The search concerns LiF (rock salt) and asks which biaxial strain in the plane normal to [111] brings its volume per atom to 8.69 Å³, within 0.02 Å³. The answer is obtained from PBE calculations in the unnamed plane-wave code. Calculations are available only at -2.08, -1.25, -0.83, -0.42, 0, +0.83, +1.25, +1.67, +2.08 and +2.5 %.

At −1.25 %, the starting point, the calculation gives 8.24 Å³. So far the result is too low. It is known that stretching a crystal usually gives it more volume. The search therefore moves to +1.25 %, and the result there is 8.59 Å³. A straight line through the two most recent results suggests the target near +1.96 %. The closest available setting is at +2.08 %, and there the value is 8.70 Å³. The result meets the target of 8.69 Å³ within the tolerance, so the search stops after three runs.